Target: a volume per atom of 9.46 Å³ within 0.30 Å³, among 13 crystals that contain molybdenum. Each candidate was calculated individually with SevenNet-l3i5 using SevenNet 0.13.0.

Each candidate is listed below with its mean atomic mass, which was available before the search.

| candidate | structure | mean atomic mass (u) |
|---|---|---|
| ZrNi6Mo | Pmm2 | 67.42 |
| TaWMoAs3 | Amm2 | 114.25 |
| TaWMo2Si8 | Cmm2 | 65.11 |
| TiMo2B6 | R-3m | 33.85 |
| WMo3N2 | C2/m | 83.28 |
| TaMo | Cmmm | 138.45 |
| MoN | WC type | 54.98 |
| Nb2Co9Mo | R3m | 67.68 |
| TaMoAsC | P3m1 | 90.96 |
| AuMo | CsCl type | 146.46 |
| Mo2GeSn | P3m1 | 95.81 |
| TiNiMo2Ge8 | Pm | 73.29 |
| CrMoN2 | P-3m1 | 43.99 |

Among crystals that contain molybdenum, a higher mean atomic mass has mostly gone with a larger volume per atom in earlier results, and the selection was made accordingly.

The first candidate is WMo3N2, with a volume per atom of 12.19 Å³.

The result is too high. The next candidate, MoN, has a lower mean atomic mass (54.98 u) and gives 10.29 Å³.

From a straight line through the previous two results, the target corresponds to a mean atomic mass of about 42.62 u. CrMoN2, at 43.99 u, is nearest among those left. Its result is 9.47 Å³.

This crystal is the one sought, and the search ends after three runs.